This search looks for an effective hole mass of 0.61 mₑ, within 0.02 mₑ, among 8 crystals with the half-Heusler structure, calculating one candidate at a time with rSCAN in GPAW. Earlier calculations give the minimum direct gap of each candidate:

```
candidate  minimum direct gap (eV)
ScNiSb                        1.38
TaIrGe                        1.96
HfRhBi                        0.59
TiNiGe                        1.63
TiPdGe                        1.59
HfRhP                         1.21
NaLiS                         3.67
TiPtGe                        1.95
```

Among crystals with the half-Heusler structure, earlier results link a larger minimum direct gap to a larger effective hole mass in most cases. The search uses this.

The first run, on ScNiSb, yields 0.32 mₑ. The value falls short of the target, which points to a larger minimum direct gap. TaIrGe, with 1.96 eV, gives 0.65 mₑ. A linear estimate gives a minimum direct gap of about 1.89 eV for the target. Among those left, TiPtGe with 1.95 eV is closest, and its value is 0.62 mₑ. This crystal fits the target, and no further candidates are needed.